Which of 10 crystals of two elements has a cohesive energy of 4.88 eV/atom, within 0.05 eV/atom, is determined by calculating the cohesive energy for one candidate at a time with AFQMC in the unnamed code with VASP 6.6.1. Structural relaxation had been carried out separately, with r2SCAN+D3(BJ), prior to these calculations.

Known values of mean atomic mass for all candidates are given in the following table.

| candidate | structure | mean atomic mass (u) |
|---|---|---|
| InSe | R3m | 96.90 |
| SiS2 | CdI2 type | 30.74 |
| GeO2 | CdI2 type | 34.88 |
| SiS2 | Ibam | 30.74 |
| CS2 | rutile | 25.38 |
| SiS2 | P4_2/nmc | 30.74 |
| InS | R3m | 73.44 |
| GeS2 | P4_2/nmc | 45.58 |
| CO2 | rutile | 14.67 |
| SiSe2 | CdI2 type | 62.01 |

Among crystals of two elements, a higher mean atomic mass has mostly gone with a lower cohesive energy in earlier results. The choice of candidate is guided by this. Calculation of the first candidate, SiSe2, yields 3.73 eV/atom. As the last value lies below the target, CO2, with a lower mean atomic mass of 14.67 u, follows. It yields 5.70 eV/atom. From a straight line through the two most recent points, a mean atomic mass of about 34.37 u is expected to meet the target. Among those left, GeO2 (34.88 u) is nearest, and its result is 4.87 eV/atom. This result is close enough to 4.88 eV/atom, and the crystal is taken as the one sought. In total, three runs were made.